### Finding a crystal with a given elastic constant C44 among crystals that contain molybdenum

We search 10 crystals that contain molybdenum for a crystal whose elastic constant C44 is 100.1 GPa to within 5.0 GPa. Each candidate is calculated separately with PET-OMat-S, using UPET.

The formation energy of each candidate is known from earlier calculations and is listed in the table below.

| candidate | structure | formation energy (eV/atom) |
|---|---|---|
| HfMo2Si2 | I4/mmm | −0.3177 |
| FeNiMo | P3m1 | 0.2063 |
| Ti2AlMoC2 | P6_3mc | −0.6672 |
| VCo2MoAs4 | P-6m2 | −0.2760 |
| MnAl9CdMo | P-6m2 | −0.0368 |
| TiWMoC2 | R3m | −0.2820 |
| Hf2TiMo | Heusler | 0.0548 |
| Ni3Ag4Mo | R3m | 0.3072 |
| TiMn2Mo | Heusler | −0.2334 |
| Cr4WMo3N8 | P-3m1 | −0.4898 |

For crystals that contain molybdenum, earlier results suggest that the elastic constant C44 is mostly lower where the formation energy is higher. We use this as a guide.

We start with TiMn2Mo, which gives 79.5 GPa. The result is too low. Going to a lower formation energy leads us to TiWMoC2 (formation energy −0.2820 eV/atom), with a result of 111.8 GPa. Since the result is above the target, the next candidate should have a higher formation energy. We choose VCo2MoAs4 (−0.2760 eV/atom), which gives 106.8 GPa. After three runs, we stop the search without having found the crystal we were looking for. The rule we followed, together with the values obtained so far, places the wanted formation energy between −0.2760 eV/atom and −0.2334 eV/atom. No candidate left on the list lies in that interval. The nearest value we obtained was 106.8 GPa, for VCo2MoAs4.